The question addressed here is which of 12 crystals that contain carbon has a density of states near the Fermi level of 0.247 states/eV per atom, within 0.010 states/eV per atom. The density of states near the Fermi level is calculated with vdW-DF-cx in VASP 6.6.1 for one candidate at a time. The mean atomic mass of each candidate is already known and is listed in the table below.

\begin{tabular}{lr}
\hline
candidate & mean atomic mass (u) \\
\hline
Cr2AlC (P6\_3/mmc) & 35.7 \\
Hf2TiC3 (P-3m1) & 73.5 \\
Zr2Hf2CN3 (R-3m) & 74.2 \\
TaC (rock salt) & 96.5 \\
VC (rock salt) & 31.5 \\
Hf2InC (R3m) & 121.0 \\
Ti2SnC (P6\_3/mmc) & 56.6 \\
Hf2InC (P6\_3/mmc) & 121.0 \\
NbC (rock salt) & 52.5 \\
Ti2GeC (P6\_3/mmc) & 45.1 \\
Zr2AlC (P6\_3/mmc) & 55.4 \\
Ti2AlC (P6\_3/mmc) & 33.7 \\
\hline
\end{tabular}

Among crystals that contain carbon, a higher mean atomic mass has mostly gone together with a lower density of states near the Fermi level in earlier results, which provides a guide for the search.

Starting with NbC, the calculation gives a density of states near the Fermi level of 0.373 states/eV per atom.

Because the value exceeds the target, Zr2Hf2CN3 is tried next, since its mean atomic mass of 74.2 u is higher. It returns 0.294 states/eV per atom.

A linear estimate based on the last two results suggests a mean atomic mass of about 87.1 u. Of the remaining crystals, TaC (96.5 u) lies nearest to this, and its result is 0.317 states/eV per atom.

With TaC, the result moves away from the target rather than towards it, indicating that the mean atomic mass is not the whole story. The search continues with the remaining candidates. With the value too high, the next choice is Hf2InC (R3m), which has a higher mean atomic mass of 121.0 u and gives 0.248 states/eV per atom.

It follows that this is the crystal being looked for, found after four runs.